Suppose we want the density of CsRbO2 (Pmmn) to be 4.09 g/cm³, give or take 0.05 g/cm³. What share of Cs replaced by Na is needed? Calculations with r2SCAN, using GPAW, will tell us. Only the following settings are available for the runs: 0, 16.7, 66.7, 83.3 and 100 %.

We begin at 100 %, which gives 3.35 g/cm³. Because the first run was already at an extreme setting and came out too low, only settings in the other direction remain. We therefore move to 83.3 %, which gives 3.49 g/cm³. If we draw a straight line through the last two results, it meets the target at roughly 12 %. We therefore run at 16.7 %, the closest available setting, and get 4.07 g/cm³. This is near enough to 4.09 g/cm³, so we stop after three runs.